Task: determine the biaxial strain in the (110) plane for which the volume per atom of WSi2 (I4/mmm) equals 13.668 Å³ to within 0.020 Å³, using r2SCAN calculations in VASP 6.6.1. Only -0.5, 0, +0.5 and +1 % may be used as settings for the runs.

A first calculation at -0.5 % yields 13.320 Å³. So far the result is too low, and stretching a crystal usually gives it more volume. This points to +0.5 %, where we obtain 13.544 Å³. A straight line through the last two runs reaches the target at about +1.05 %. The nearest available setting is +1 %, which gives 13.656 Å³. That is close enough to the target, so we stop here.

The table below lists every run described above, in the order in which it was carried out.

```
strain (%),volume per atom (Å³)
-0.5,13.320
0.5,13.544
1,13.656
```